# Selecting among crystals that contain indium by effective electron mass

To find which of 13 crystals that contain indium has an effective electron mass of 0.372 mₑ within 0.020 mₑ, candidates are calculated singly with r2SCAN in VASP.

Earlier calculations provide the band gap of all candidates. They are listed here.

\begin{tabular}{lrr}
\hline
candidate & structure & band gap (eV) \\
\hline
GaInO3 & Pnma & 2.45 \\
ZnIn2Se4 & I-42m & 1.35 \\
Al2In2SbAs2P & Pm & 0.59 \\
GaIn4BN6 & P3 & 0.61 \\
ZnIn2S4 & Aem2 & 1.94 \\
AlInO3 & P6\_3/mmc & 3.01 \\
AlIn3Cu4O8 & P2/m & 0.89 \\
Al2InN3 & I-4m2 & 2.22 \\
Y2ScInO6 & R3 & 4.49 \\
ScInO3 & Pna2\_1 & 3.28 \\
AlIn3N4 & R-3m & 1.28 \\
Ga3InAs4 & I-42m & 0.61 \\
RbKLiInCl6 & F-43m & 3.62 \\
\hline
\end{tabular}

Earlier data on crystals that contain indium show that the effective electron mass is mostly larger where the band gap is larger. This holds for crystals that contain indium and directs the search.

1. For ZnIn2S4, the first candidate, the effective electron mass comes out as 0.221 mₑ.
2. Since the value is below the target, AlInO3 is chosen for its larger band gap of 3.01 eV. Its result is 0.293 mₑ.
3. By a straight line through the two latest results, the target lies near a band gap of 4.18 eV. The nearest remaining candidate is Y2ScInO6, with 4.49 eV, which gives 0.488 mₑ.
4. The last two results, joined by a straight line, point to a band gap of about 3.61 eV. RbKLiInCl6, at 3.62 eV, is the closest left and gives 0.547 mₑ.
5. The result for RbKLiInCl6 moved away from the target, against the rule of thumb. So the band gap is not all that counts, and the search goes on. With the value too high, the next candidate is ScInO3, with a smaller band gap (3.28 eV). It yields 0.383 mₑ.

This is the crystal that was looked for, and the search ends.